### Finding the share of Mo replaced by Ta that gives MoN (WC type) the wanted density

We look for the share of Mo replaced by Ta that gives MoN (WC type) a density of 8.7 g/cm³, within 0.3 g/cm³. Each run is an RPBE calculation in Quantum ESPRESSO 7.5. Only the settings 0, 33.3, 66.7 and 100 % can be used for the runs.

First we calculate at 100 %. This gives 14.7 g/cm³. The result of the first run, at an end setting, is too high. This leaves settings on one side only. So 33.3 % is the next choice. It gives 10.9 g/cm³.

The step helped, but not enough. The next run is further on, at 0 %. It gives 8.9 g/cm³. This lies within the tolerance. The search took three runs.